### Locating a crystal of a given mean nearest-neighbour distance among crystals that contain copper

Among 11 crystals that contain copper, we look for a mean nearest-neighbour distance of 1.557 Å, within 0.020 Å, and run r2SCAN+D4 in the unnamed plane-wave code on one candidate at a time.

For every candidate, we know the mean atomic mass in advance, as the table shows.

| candidate | structure | mean atomic mass (u) |
|---|---|---|
| Cu2S | P4_32_12 | 53.1 |
| AlCuO2 | R-3m | 30.6 |
| Cu2SiS3 | Cmc2_1 | 41.9 |
| CuS | P4_2/mmc | 47.8 |
| Ba4Cu2Se3O3 | Cm | 80.1 |
| Cu3AsS4 | P-43m | 49.2 |
| GaCuSe2 | I-42d | 72.8 |
| Zn2AlCuTe4 | I-42m | 91.5 |
| CuHClF | R3m | 29.8 |
| Ba2Cu2O3 | C2/m | 64.2 |
| InCu3O2 | Cmme | 56.2 |

The choice follows a trend in earlier results for crystals that contain copper: a higher mean atomic mass usually comes with a larger mean nearest-neighbour distance.

1. CuS comes first and gives 2.277 Å.
2. Too high. The next candidate, CuHClF, has a lower mean atomic mass (29.8 u) and yields 1.544 Å.

That matches the target of 1.557 Å, and the search stops after two runs.